At which strain along [100] under uniaxial stress does the minimum direct gap of Ge4PbO9 (C2) reach 3.63 eV, within 0.01 eV? I answer this question with calculations using PBEsol in SIESTA. Before these calculations, I relaxed the structures with a different method, r2SCAN. The available data are limited to the settings 0, +1.2, +2.4 and +3.6 %.

At 0 %, the starting point, the result is 3.78 eV. I began at one end of the range of settings, and the result there was too high. All remaining candidates lie on the opposite side, so the second run uses +1.2 %. It gives 3.74 eV.

From the last two runs, a linear estimate puts the target at roughly +4.5 %. At +3.6 %, the nearest available setting, the result is 3.63 eV. This lies within the tolerance of the target, so I end the search here, after three runs.